We want the minimum direct gap of MgGeN2 (R3m) to be 0.86 eV, within 0.03 eV, and vary the pressure to get there. The calculations use r2SCAN in GPAW 26.7.0. These values rest on structures relaxed earlier with PBEsol. Possible runs are restricted to the settings 0, 5, 10 and 15 GPa.

A first calculation at 0 GPa gives 0.53 eV. Next run: 5 GPa, which gives 0.71 eV. It was chosen because the first run used a setting at one end of the range and gave too low a value, so all remaining candidates lie on one side. The linear estimate from the last two runs is about 9.2 GPa. The nearest setting that can be used is 10 GPa. It gives 0.87 eV. This is within the tolerance, so the search stops here.